**Target maximum zone-centre phonon frequency without LO shift within a set of crystals that contain carbon**

The aim is to find which of 11 crystals that contain carbon has a maximum zone-centre phonon frequency without LO shift of 2239.9 cm⁻¹, to within 100.0 cm⁻¹. The maximum zone-centre phonon frequency without LO shift is calculated for one candidate at a time with r2SCAN+D3(BJ) in the unnamed plane-wave code.

The volume per atom of each candidate is known from earlier calculations and is listed below.

| candidate | volume per atom (Å³) |
|---|---|
| Te2C (Pbcn) | 34.94 |
| YRh3C (Pm-3m) | 14.12 |
| PH20C20S12O4F6 (P-1) | 11.69 |
| C5F4 (P2_1/c) | 12.01 |
| H3C4O (P2_1/c) | 9.94 |
| CuBC4N4 (P-43m) | 15.49 |
| ZrSiC2 (P6_3mc) | 13.18 |
| H9C14NO (P2_1/c) | 9.20 |
| H4C4NO (C2/c) | 8.96 |
| CuCSN (P6_3mc) | 16.62 |
| H5C9Cl (P-1) | 10.27 |

In earlier work on crystals that contain carbon, those with a larger volume per atom were mostly found to have a lower maximum zone-centre phonon frequency without LO shift. Candidates are picked with this in mind. The search starts with PH20C20S12O4F6, which gives 3167.4 cm⁻¹. This is too high, so a crystal with a larger volume per atom comes next: CuCSN, whose volume per atom is 16.62 Å³. It gives 2212.7 cm⁻¹. The result is within tolerance of the target, which identifies this as the crystal sought.